We want to find the biaxial strain in the (110) plane at which the density of SiO2 (rutile) reaches 4.298 g/cm³, within 0.009 g/cm³. To answer this, we run calculations with BKS in LAMMPS 22 Jul 2025. Only the settings 0, +1, +2 and +3 % are open to us for calculations.

We begin with a run at 0 %, which gives 4.362 g/cm³. So far the result is too high. We know that stretching a crystal usually lowers its density. This points to +1 %, which yields 4.302 g/cm³. Since the value is within the tolerance, the search ends.